Tuning the mean nearest-neighbour distance of CrGeTe3 (single layer) by biaxial strain in its plane

The aim is to find the biaxial strain in its plane at which CrGeTe3 (single layer) has a mean nearest-neighbour distance of 2.622 Å, to within 0.002 Å. Calculations were carried out with PBE in GPAW. Runs can be carried out at 0, +1.2, +2.4 and +3.6 % and at no other settings.

Starting at 0 %, the calculation returns 2.612 Å.
The result up to this point is too low. Given that stretching a crystal usually moves its atoms apart, the setting +2.4 % is taken next, and it gives 2.633 Å.
From a linear estimate based on the last two runs, about +1.1 % is expected to give the target. The calculation is therefore run at +1.2 % and returns 2.622 Å.
This agrees with the target of 2.622 Å within the tolerance, and the search ends after three runs.